**Searching crystals of two elements for a target band gap**

One candidate at a time, rSCAN calculations in VASP 6.6.1 give the band gap of 8 crystals of two elements, until one reaches 2.9 eV within 0.1 eV. Before these calculations, the crystal structures had been relaxed with HSE06+D3.

The table below gives the known mean atomic mass of every candidate.

```
candidate  structure  mean atomic mass (u)
CS2             Pa-3                  25.4
Se2C            Pa-3                  56.7
SiI3             R-3                 102.2
MoS2             R3m                  53.4
Te2C            Pa-3                  89.1
CO2             Pa-3                  14.7
SnI3             R-3                 124.9
RuO4            C2/c                  33.0
```

Previous work on crystals of two elements shows that their mean atomic masses and band gaps mostly move in opposite directions, which guides the selection. First comes Te2C, whose band gap is 1.7 eV. The last value is too low. A lower mean atomic mass points to Se2C, at 56.7 u, which gives 2.9 eV. With a value this close to the target of 2.9 eV, this crystal is the answer, found after two runs.